Selecting among crystals that contain lanthanum by electronic permittivity

The aim here is to find which of 13 crystals that contain lanthanum has an electronic permittivity of 5.16 within 0.10, calculating the electronic permittivity with PBEsol in the unnamed code for one candidate at a time.

For each candidate, the band gap is already known from previous calculations and is shown below.

```
candidate          band gap (eV)
La3YO6 (Cm)                 3.83
La2GaAg3O6 (C2/m)           2.07
LaNbO4 (C2/c)               3.62
Ca2LaTaO6 (C2/m)            3.41
La4C4SO3 (Cm)               2.36
La4TeSO4 (Cmmm)             2.33
La2AlInO6 (R-3)             4.15
LaYSe3 (Pnma)               1.67
Cs2LiLaF6 (Fm-3m)           6.78
KLaTi2O6 (Amm2)             1.89
La3NbO7 (Pnma)              2.99
LaCl3 (P6_3/m)              3.89
LaBr2Cl (Pm)                3.28
```

The choice of candidates was guided by a trend seen earlier for crystals that contain lanthanum: where the band gap is larger, the electronic permittivity is mostly lower.

The search begins with KLaTi2O6, which gives an electronic permittivity of 6.43.

To bring the value down, the search moves to a larger band gap and takes La3NbO7 (2.99 eV), which gives 5.04.

To raise the value, the search moves to a smaller band gap and takes La4C4SO3 (2.36 eV), which gives 5.19.

This is the crystal that was sought, and the search ends here.